Calculations with LDA (VWN) in FLEUR are used to identify which of 12 crystals of three elements reaches an effective electron mass of 0.107 mₑ, within 0.010 mₑ. The candidates are treated one at a time. The atomic positions and cell shapes come from a prior relaxation at the PBE+D3(BJ) level.

Each candidate's minimum direct gap is known from earlier work of this kind and is shown in the following table.

```
candidate  structure  minimum direct gap (eV)
ZrIN            Pmmn                     1.13
Sn3SeS5         P3m1                     1.00
WSeS           P-3m1                     1.69
Mo2TeSe3        P3m1                     1.12
InSbSe3          R3m                     0.54
MgSnO2          P4mm                     1.89
WSeS          P6_3mc                     1.70
LiAlBr4         Cmmm                     2.19
MoSeS         P6_3mc                     1.59
Bi2TeSe2        R-3m                     0.43
LiBiCl4         C2/m                     2.85
Hf3Se2S4        P3m1                     1.17
```

Among crystals of three elements, previous calculations indicate that a larger minimum direct gap usually goes with a larger effective electron mass. This trend informs which candidate to examine next.

Beginning with MoSeS, the effective electron mass is found to be 0.525 mₑ. Since the value is too high, the next candidate should have a smaller minimum direct gap. Bi2TeSe2, with 0.43 eV, gives 0.106 mₑ. This crystal fulfils the requirement, and no further candidates need to be examined.